## Finding the pressure that gives LaP (rock salt) a target mean nearest-neighbour distance

Runs with rSCAN in GPAW 26.7.0 are used to find the pressure at which the mean nearest-neighbour distance of LaP (rock salt) equals 2.9855 Å within 0.0040 Å. Calculations are available only at the following settings: 0, 2, 4, 6 and 8 GPa.

Starting at 0 GPa, the run gives 3.0332 Å. The value so far is too high. Since pressure usually brings the atoms closer together, the next run moves to 2 GPa, which gives 3.0081 Å.

A straight line through the last two runs reaches the target at about 3.8 GPa. The nearest available setting is 4 GPa, which gives 2.9853 Å. The search is complete, since the result now meets the target of 2.9855 Å within the tolerance. It used three runs.